The strain normal to the plane of NbCo6W (P-6m2) is to be brought to −0.91 % (tolerance 0.20 %) by varying the biaxial strain in the (0001) plane. Each run uses MACE-MPA-0 in MACE 0.3.16. Only the following settings are open for runs: -2.4, -1.2, +1.2 and +2.4 %.

Starting at −2.4 %, the result is 1.69 %.

The value is too high. A crystal that is stretched in a plane usually gets thinner across it, so the search moves to +1.2 %, which gives −0.82 %.

That meets the target −0.91 % within tolerance. Search stopped after two runs.